Search over biaxial strain in the (0001) plane for a target density of GeTe (R3m)

The biaxial strain in the (0001) plane giving a density of 5.92 g/cm³ ± 0.01 g/cm³ for GeTe (R3m) is sought. Runs are made with rSCAN in GPAW. Runs are possible only at the following settings: -0.75, 0, +0.75 and +1.5 %.

The search begins at 0 %, which gives 5.96 g/cm³.
Result so far: too high. It is known that stretching a crystal usually lowers its density. Accordingly, +1.5 % was run next and gave 5.88 g/cm³.
By a straight line through the two latest results, the target lies at about +0.75 %. The run at +0.75 %, nearest to it, gives 5.92 g/cm³.
This is within the tolerance, and the search ends.